The aim is a band gap of 2.29 eV for Ge2SiN4 (I-42d), within 0.01 eV, by changing the strain along [100] under uniaxial stress. Each setting was calculated with PBE, using VASP. Since the calculations can only be done at -3, -1.5, 0, +1.5 and +3 %, the question really comes down to which of these settings gets closest.

I started at 0 %, which gives 2.37 eV. That is too high, and one run alone does not tell which way to go, so the second run is at -3 %. It gives 2.48 eV. A straight line through the last two runs reaches the target at about +2.2 %. The nearest setting available is +1.5 %, which gives 2.29 eV. This is close enough to the target of 2.29 eV, and the search ends after three runs.